## Target volume per atom of TiPbSO2 (P4mm): scan over pressure

We searched for the pressure that brought the volume per atom of TiPbSO2 (P4mm) to 15.30 Å³, within 0.20 Å³, using PW91 calculations in GPAW. Runs were limited to 0, 5, 10 and 20 GPa, and the answer was sought among these settings only.

A first run was made at 0 GPa. It gave 17.08 Å³.

So far the value had been too high. It is established that pressure lowers the volume per atom, so 10 GPa was chosen for the next run, and it gave 15.27 Å³.

The value fell within the tolerance around the target of 15.30 Å³, which ended the search.

Interpolating between the runs, exactly 15.30 Å³ would have been reached at about 9.83 GPa.